**Searching crystals of space group R3m for a target volume per atom**

The aim is to identify one of 11 crystals of space group R3m with a volume per atom of 27.263 Å³, accurate to 0.400 Å³, and SCAN calculations in VASP are carried out candidate by candidate. Listed below is the known mean atomic mass of each candidate crystal.

```
candidate    mean atomic mass (u)
CdHgSeS                       106
Si3Ge3Sn2                      67
Si3Ge                          39
Hf4NiPt3Ge4                   137
ScAl2Ga2N5                     31
Si3Sn                          51
SbAs                           98
V2NiPtSi2                      69
Si3Pb                          73
V2NiIrSi2                      68
Ge9Pb                          86
```

Earlier results for crystals of space group R3m show that those with a higher mean atomic mass mostly have a larger volume per atom, and this trend guided the choice of candidates. Beginning with Ge9Pb, one obtains a volume per atom of 24.634 Å³. Since the target is undershot, the next candidate is CdHgSeS, whose mean atomic mass is higher at 106 u, and it returns 27.147 Å³. This crystal is therefore the one that was sought, and the search ended there.